Tuning the in-plane stress of Cr2Te3 (R-3) by biaxial strain in the (11-20) plane

The aim is to find the biaxial strain in the (11-20) plane that brings the in-plane stress of Cr2Te3 (R-3) to 0.924 GPa, to within 0.090 GPa. Each run is a calculation with PBEsol in the unnamed plane-wave code. Calculations are available only at -1, -0.5, +0.5 and +1 %.

The search begins at -0.5 %, which gives -0.461 GPa. So far the value is too low. It is known that more stretching needs more tensile stress, and this points to +1 % as the next setting. The calculation there gives 0.885 GPa. The result is within the tolerance, and with that the search is complete after two runs.